Finding a set mean nearest-neighbour distance among crystals of three elements

Aim: find which of 11 crystals of three elements has a mean nearest-neighbour distance of 2.921 Å, within 0.040 Å. The mean nearest-neighbour distance is calculated with r2SCAN in VASP, one candidate at a time. The candidates, with their known mean atomic mass:

| candidate | mean atomic mass (u) |
|---|---|
| MgPbSe2 (R-3m) | 97 |
| CuBiH4 (R-3m) | 46 |
| PbZrO3 (P4mm) | 69 |
| ZrPbN2 (P4/nmm) | 82 |
| ZrHf2C3 (P2/m) | 81 |
| PbSeS (Ima2) | 106 |
| NiPtRu2 (P4mm) | 114 |
| Al2PN (P-4m2) | 25 |
| YAuSn (half-Heusler) | 135 |
| HfRu3N4 (C2/m) | 67 |
| AlB3N4 (Amm2) | 14 |

Among crystals of three elements, a higher mean atomic mass mostly goes with a larger mean nearest-neighbour distance, according to earlier results. We use this to choose the next candidate.

1. First candidate: PbZrO3. Its mean nearest-neighbour distance comes out at 2.133 Å.
2. This is too low. The next choice is YAuSn, whose mean atomic mass is higher, at 135 u. It gives 2.901 Å.

This is the crystal we were looking for. No further candidate is needed.